## The band gap across sheets that contain indium: a search for a set value

The task is to find which of 10 sheets that contain indium has a band gap of 0.289 eV, within 0.070 eV. The band gap is calculated for one candidate at a time with PBEsol in GPAW. Values of mean nearest-neighbour distance for the candidates, as obtained in earlier calculations, are collected below.

```
candidate     mean nearest-neighbour distance (Å)
In4SeS3                                      2.53
InSb3Te6                                     2.96
Ga3In3Te2Se4                                 2.54
Ga5InTe2Se3S                                 2.47
Ga2InSe2S                                    2.44
InGeBiSe4                                    2.71
ScInSb2Se6                                   2.69
InF                                          2.31
InSb                                         2.95
LuInAsCl                                     2.77
```

The selection relies on a trend seen in earlier results for sheets that contain indium: a larger mean nearest-neighbour distance mostly accompanies a smaller band gap. The first candidate is LuInAsCl, with a calculated band gap of 1.546 eV. With the value too high, the next choice is InSb3Te6, whose mean nearest-neighbour distance of 2.96 Å is larger. The calculation gives 0.240 eV. This lies within the tolerance, which identifies this crystal as the one sought.